The question was which of 11 crystals that contain cadmium had a maximum zone-centre phonon frequency without LO shift of 274.5 cm⁻¹, within 8.0 cm⁻¹. It was answered by PET-OMat-S+D3(BJ) calculations in UPET, one candidate after another. The mean nearest-neighbour distance of each candidate was known from earlier calculations and is listed below.

| candidate | mean nearest-neighbour distance (Å) |
|---|---|
| ZnCdCl4 (C2/m) | 2.51 |
| CaCdCl4 (C2/m) | 2.68 |
| CdHg3Br8 (P-42m) | 2.65 |
| CsCdP (P4/nmm) | 3.00 |
| Cd6SeS5 (P-62m) | 2.71 |
| ZnCdTe2 (P3m1) | 2.70 |
| ZnCdBrN (R3m) | 2.38 |
| Cd4SnS6 (Cc) | 2.48 |
| Zn3CdCl8 (R-3m) | 2.49 |
| BeCd2Te2Se (P3m1) | 2.52 |
| Ga2CdSiAs4 (I-42m) | 2.42 |

Earlier results for crystals that contain cadmium showed that those with a larger mean nearest-neighbour distance mostly had a lower maximum zone-centre phonon frequency without LO shift. This guided the choice of candidates.

The first candidate was ZnCdCl4, with a maximum zone-centre phonon frequency without LO shift of 240.1 cm⁻¹. Since the value was too low, Cd4SnS6 was calculated next, as its mean nearest-neighbour distance of 2.48 Å was smaller. The result was 395.0 cm⁻¹. This was too high, so a crystal with a larger mean nearest-neighbour distance came next: Zn3CdCl8, with a mean nearest-neighbour distance of 2.49 Å. It gave 257.7 cm⁻¹. The search ended without a match. Based on the results obtained and the rule that guided the search, the wanted crystal was expected to have a mean nearest-neighbour distance between 2.48 Å and 2.49 Å, but none of the untried candidates fell in that range. The closest result was that of Zn3CdCl8, at 257.7 cm⁻¹.